Which of 11 crystals that contain sulfur has a minimum direct gap of 1.06 eV, to within 0.03 eV? We calculate the minimum direct gap for one candidate at a time, using PBE+D3 in Quantum ESPRESSO 7.5. These calculations start from crystal structures that had been relaxed with another method, namely PBEsol. The table below lists the mean atomic mass of each candidate, which is already known.

| candidate | structure | mean atomic mass (u) |
|---|---|---|
| In2S3 | R-3c | 65 |
| ZnCd5S6 | P3m1 | 68 |
| CdS | zinc blende | 72 |
| Cd6TeSe3S2 | P31m | 92 |
| CdZnS2 | P3m1 | 60 |
| LaSF | P4/nmm | 63 |
| CdZnS2 | P-4m2 | 60 |
| ZnCd3Se3S | Cm | 84 |
| Ga2S3 | R-3c | 47 |
| Zn2TeS | P3m1 | 73 |
| SrLi2SnS4 | I-42m | 44 |

In earlier results for crystals that contain sulfur, the mean atomic mass and the minimum direct gap mostly move in opposite directions, with a higher mean atomic mass going with a smaller minimum direct gap. This tells us which candidate to pick.

We start with CdZnS2 (P3m1), whose minimum direct gap comes out as 1.45 eV.

The result is above the target, so the next candidate should have a higher mean atomic mass. We choose ZnCd5S6, with 68 u, and get 1.25 eV.

If we draw a straight line through the last two results, the target falls at a mean atomic mass of roughly 76 u. The closest remaining candidate is Zn2TeS (73 u), which gives 0.31 eV.

The last two results define a straight line that reaches the target at a mean atomic mass of about 69 u. CdS, with 72 u, is the closest of the remaining crystals, and it gives 1.11 eV.

It is worth pausing to see why we stop here. The guiding rule, together with what we have calculated, tells us that mean atomic mass ought to lie between 72 u and 73 u. When we check the remaining candidates, none of them does. The best result we obtained was for CdS, at 1.11 eV, after four runs in all.